## Controlling the ionisation energy of SiC (wurtzite) through the thickness of a hydrogen-capped film with (10-10) faces

Which thickness of a hydrogen-capped film with (10-10) faces brings the ionisation energy of SiC (wurtzite) to 5.05 eV, within 0.01 eV, was established by successive PBEsol calculations with VASP. Calculations are available only at 5.3, 8, 10.7 and 13.3 Å, so the search is confined to these settings.

The first calculation, at 13.3 Å, gives 4.92 eV. With the first run placed at one end of the range of settings and its result too low, the remaining candidates all lay on one side, and the following run, at 8 Å, gave 4.97 eV.

Continuing in the same direction, the calculation at 5.3 Å gives 5.05 eV. This lies within the tolerance, and the search ended there.

The complete series of runs, in the order in which it was carried out, is given in the following table.

| thickness (Å) | ionisation energy (eV) |
|---|---|
| 13.3 | 4.92 |
| 8 | 4.97 |
| 5.3 | 5.05 |